## Pressure as a control on the Fermi velocity of InCuO2 (P4mm)

The task was to find the pressure that brought the Fermi velocity of InCuO2 (P4mm) to 5.660 ×10⁵ m/s, within 0.070 ×10⁵ m/s. Calculations were done with PBE in VASP 6.6.1. Only the settings 0, 4, 8, 12 and 16 GPa were accessible to the calculations.

The first run, at 0 GPa, gave 4.883 ×10⁵ m/s. With the first run at one end of the range and its value too low, the remaining settings all lay on one side. We ran 8 GPa next and obtained 6.025 ×10⁵ m/s. From a straight line through the last two points, the target lay at about 5.4 GPa. The run at 4 GPa, the nearest setting, gave 5.628 ×10⁵ m/s. The value was within the tolerance, which ended the search.